We want the biaxial strain in the (100) plane at which Si3Ge (P-4m2) has a maximum zone-centre phonon frequency without LO shift of 498.66 cm⁻¹, to within 1.00 cm⁻¹. To find it we run PBEsol in VASP 6.6.1 at several settings. Calculations can be done at -1, 0, +1 and +2 %, and at no other setting.

We start at +1 % and get 480.93 cm⁻¹.

Below target. To learn which way the value moves, we run at −1 % as well and obtain 497.98 cm⁻¹. The result lies within the tolerance, and we stop the search at this point.